Among crystals that contain carbon, one crystal with the wanted density

Among 11 crystals that contain carbon, a crystal is sought whose density is 5.150 g/cm³, within 0.300 g/cm³. Each candidate is calculated in turn with PET-OMAD-S, using UPET. Each candidate's mean atomic mass is known beforehand and given in the table.

```
candidate           mean atomic mass (u)
Ti4AlCdC2 (P-6m2)                     44
CdCO3 (R-3c)                          34
TaWC2 (P3m1)                          97
Hf2TiCN2 (P3m1)                       74
Zr3HfCN3 (Pm-3m)                      63
GeSn2C (Pmm2)                         81
Ta2NbCN2 (Pm)                         82
TaNb3C2N2 (I4/mmm)                    64
GeSiC2 (C2/m)                         31
ZrMo3C2N2 (P-3m1)                     54
Si3C (Fmm2)                           24
```

Within crystals that contain carbon, earlier data show that crystals with a higher mean atomic mass mostly also have a higher density. This is used to direct the search.

The first candidate is GeSn2C, whose density comes out as 6.157 g/cm³.

This is too high, so a crystal with a lower mean atomic mass is taken next: Hf2TiCN2, whose mean atomic mass is 74 u. It gives 11.201 g/cm³.

Contrary to expectation, the result for Hf2TiCN2 moved away from the target. This shows that the mean atomic mass alone is not decisive. The search proceeds. As the value is above the target, GeSiC2 is tried next, having a lower mean atomic mass (31 u). It yields 4.372 g/cm³.

Drawing a straight line through the two latest results gives a mean atomic mass of about 36 u. CdCO3, with 34 u, is closest among those left and yields 5.008 g/cm³.

With the target at 5.150 g/cm³, this result is close enough, and the search concludes with this crystal.